# Which of the films with (110) faces that contain gold meets the surface energy requirement

Which of 12 films with (110) faces that contain gold has a surface energy of 1.243 J/m², within 0.040 J/m²? To answer this, the surface energy is calculated with PET-OMat-S in UPET for one candidate after another.

Previous calculations provide the mean nearest-neighbour distance for all candidates, summarised here.

```
candidate     crystal structure    film  mean nearest-neighbour distance (Å)
VAu4(110)                  I4/m  13.6 Å                                 2.80
Zn2AuPd(110)            Heusler   4.4 Å                                 2.69
MnAlAu2(110)            Heusler   4.5 Å                                 2.73
In4Au(110)                 Ccce  11.3 Å                                 2.85
CdAuSb(110)        half-Heusler   9.4 Å                                 2.83
TiCu2Au(110)             P4/mmm   6.7 Å                                 2.62
In2Au(110)         antifluorite   9.2 Å                                 2.87
Ni2AuSn(110)            Heusler   6.5 Å                                 2.63
Fe2CoAu(110)               Pmmm   6.5 Å                                 2.47
AuSn(110)                P4/mmm  19.5 Å                                 3.04
Li2AuSn(110)              F-43m   6.8 Å                                 2.69
AlGaAu(110)        half-Heusler   8.6 Å                                 2.61
```

In earlier results for films with (110) faces that contain gold, the mean nearest-neighbour distance and the surface energy mostly move in opposite directions, so that a larger mean nearest-neighbour distance tends to mean a lower surface energy. The candidates are picked with this in mind.

The first candidate is In4Au(110), and its surface energy comes out at 0.437 J/m². The result is below the target. We therefore move to a crystal with a smaller mean nearest-neighbour distance, namely AlGaAu(110) (2.61 Å), which gives 0.853 J/m². Since the value is too low, the next choice is Fe2CoAu(110), with a smaller mean nearest-neighbour distance of 2.47 Å. The result is 1.534 J/m². Summary of the search: no match was found. The mean nearest-neighbour distance of the wanted crystal is expected to lie between 2.47 Å and 2.61 Å, based on the values obtained so far and the selection rule. The untried candidates all fall outside this range. The closest computed value is 1.534 J/m², for Fe2CoAu(110).